### Target density for KScNb2O6 (P4/mmm): search over pressure

The question for KScNb2O6 (P4/mmm) is which pressure gives a density of 5.110 g/cm³ within 0.020 g/cm³. Runs with MACE-MPA-0 in MACE settle it. Runs are possible only at 0, 5, 10, 15 and 20 GPa, so the answer is limited to these settings.

We start at 15 GPa and obtain 5.013 g/cm³. The value so far is too low. Since pressure raises the density, the next run moves to 20 GPa. It gives 5.114 g/cm³. With this, the target is met and the search is complete.